The search covers 10 crystals that contain tin, of which one with a mean nearest-neighbour distance of 3.2222 Å, to within 0.0400 Å, is required. Each candidate is calculated individually with rSCAN in VASP 6.6.1.

The mean atomic mass of each candidate, already known, is listed in the following table.

```
candidate  structure  mean atomic mass (u)
TiSn        P6_3/mmc                    83
Si3Ge5Sn2      I-4m2                    68
SnS2           Fd-3m                    61
Ni3Ag2Sn2       C2/m                    90
SrSn3Te4       Pm-3m                   119
ZrSnO4          Pnc2                    46
GeSnCO          P3m1                    55
Cd3Ag2Sn        C2/m                   112
GeSn            Imm2                    96
Al3AgSn           Cm                    62
```

In earlier results for crystals that contain tin, the mean atomic mass and the mean nearest-neighbour distance mostly rise together, those with a higher mean atomic mass having a larger mean nearest-neighbour distance. This serves as a guide to the choice. Cd3Ag2Sn is calculated first and gives 2.9881 Å. Since the value falls short of the target, the next candidate should have a higher mean atomic mass. The choice falls on SrSn3Te4 (119 u), which gives 3.2356 Å. This identifies the crystal sought, and the search concludes after two runs.